Adjusting pressure to reach a target mean nearest-neighbour distance for CoP4 (Immm)

The aim here is to find the pressure for which CoP4 (Immm) has a mean nearest-neighbour distance of 2.300 Å, to within 0.001 Å. Calculations were carried out with VASP at the PBEsol level. Runs are available at 0, 3, 6 and 12 GPa and at no other settings.

At 0 GPa, the calculated value is 2.309 Å. Because pressure usually brings the atoms closer together, a result that is too high points towards 6 GPa. The calculation at that setting gives 2.299 Å. With the target of 2.300 Å now matched within the tolerance, the search ends after two runs.